**Ionisation energy across films with (001) faces: looking for a match**

Question for this entry: which of the 12 films with (001) faces reaches an ionisation energy of 10.2 eV (within 0.2 eV)? Each candidate gets its own r2SCAN calculation in VASP 6.6.1. The crystal structures had been relaxed with PBEsol before these calculations.

Here is the band gap of each candidate, as known from earlier work:

```
candidate         crystal structure                              film  band gap (eV)
Mg6SiGe2(001)                  Immm                            20.2 Å            0.5
Na3PTeS3(001)                     –           14 Å, Te at the surface            2.0
SiGe(001)                      C2/m                  20.1 Å, H-capped            1.0
GeO2(001)                    rutile                             5.8 Å            2.9
SiO2(001)                  P4_12_12                            10.6 Å            4.3
TiO2(001)                    rutile                             5.9 Å            3.1
HfO2(001)                  I4_1/amd                             5.2 Å            4.4
Rh4SbAs3Te4(001)                  –           12 Å, Sb at the surface            0.3
KSbF6(001)                    Fm-3m                            13.6 Å            6.1
MgS(001)                          –           10 Å, Mg at the surface            3.6
MgGeO3(001)                    C2/c                            10.2 Å            3.2
SiGe2H(001)                       –  10 Å, H-capped, H at the surface            1.2
```

I go by a trend among films with (001) faces: a larger band gap usually comes with a higher ionisation energy. Starting with SiO2(001), I get an ionisation energy of 8.4 eV. To bring the value up I chose KSbF6(001), whose band gap of 6.1 eV is larger. Its result is 10.1 eV. This is within tolerance, so the search ends here after two runs.